SrZrO3 (Imma): finding the biaxial strain in the (001) plane that gives a target minimum direct gap

This study searches for the biaxial strain in the (001) plane that brings the minimum direct gap of SrZrO3 (Imma) to 3.67 eV, to within 0.01 eV, using PBE calculations in Quantum ESPRESSO 7.5. Only the settings -2.4, -1.6, -0.8 and 0 % were available for the runs.

The first run, at 0 %, gives 3.71 eV. The opening run sat at one end of the available settings, and the value it produced was too high. The remaining candidates all lie on one side, so -0.8 % comes next. Its result is 3.70 eV. Moving on in the same direction, the next run at -2.4 % yields 3.62 eV, as the previous step was not large enough. According to a straight line through the previous two runs, the target lies at about -1.40 %. At -1.6 %, the setting closest to this, the calculation gives 3.67 eV. At -1.6 %, the calculation gives 3.67 eV, which meets the target of 3.67 eV. In total, four runs were needed.